The goal is to find the share of P replaced by Sb at which the volume per atom for AlGaAsP (R3m) comes to 22.6 Å³, within 0.2 Å³. I ran PET-OMAD-S calculations in UPET at several settings. Runs are limited to 0, 33.3, 66.7 and 100 %, and no other settings are available.

The first run, at 66.7 %, gives 24.1 Å³. That's too high, and from one run there's no telling which way to go, so the second run is at 33.3 %. It gives 22.7 Å³. This one is inside the tolerance, which ends the search.